Which of 11 crystals of space group Imm2 has a volume per atom of 23.4 Å³, within 0.5 Å³? The volume per atom is calculated with PBE in VASP 6.6.1, one candidate at a time. Already known for all candidates is the mean atomic mass, listed below.

```
candidate,mean atomic mass (u)
La2AlPtSi2,92.7
La2AlPtGe2,107.5
Na2Sb2SeS3,58.1
Sr2RuS2O2,53.2
GaIn4As3P2,81.6
Ti8Al15Fe7,39.3
SiGeO4,27.5
La2AlPtSn2,122.9
BaSrAs,100.0
Zn3Ge3As4F4,56.4
Ti2W2CN,81.6
```

Previous results for crystals of space group Imm2 point to a simple pattern. Where the mean atomic mass is higher, the volume per atom is mostly larger as well, and the search follows that.

We start with BaSrAs. Its volume per atom comes out at 36.5 Å³.

Above target. Next is Ti8Al15Fe7, chosen for its lower mean atomic mass (39.3 u), and it gives 14.2 Å³.

Joining the last two results with a straight line suggests a mean atomic mass near 64.3 u. Among those left, Na2Sb2SeS3 is nearest with 58.1 u. It comes out at 23.3 Å³.

That is a match, which ends the search after three runs.